**Screening crystals that contain sulfur for a target refractive index**

The task is to find, among 11 crystals that contain sulfur, a crystal whose refractive index is 2.330 within 0.020. Each candidate is computed in turn with r2SCAN in the unnamed code.

Earlier calculations give the following values of band gap for the candidates.

```
candidate	band gap (eV)
BaCaW2S8 (I-4)	1.5
ZnS (zinc blende)	2.7
TaCu3Se3S (R3m)	1.8
InTlTeS4 (I-4)	1.3
MgCd2Se2S (I-4m2)	1.8
ZnCu2SiSeS3 (Cm)	1.4
Pb2SO5 (C2/m)	3.6
TaCu3Se2S2 (Cmm2)	1.9
CdS (P6_3mc)	1.6
GaAg2BSeS3 (P1)	1.9
NaCdAgSiS4 (I-4)	1.9
```

Since earlier results for crystals that contain sulfur show that a larger band gap mostly comes with a lower refractive index, the band gap serves as a guide.

1. A first calculation on ZnCu2SiSeS3 returns 2.665.
2. To bring the result down, the search picks a crystal with a larger band gap: ZnS (2.7 eV). It gives 2.330.

That result matches the target of 2.330, and the search stops after two runs.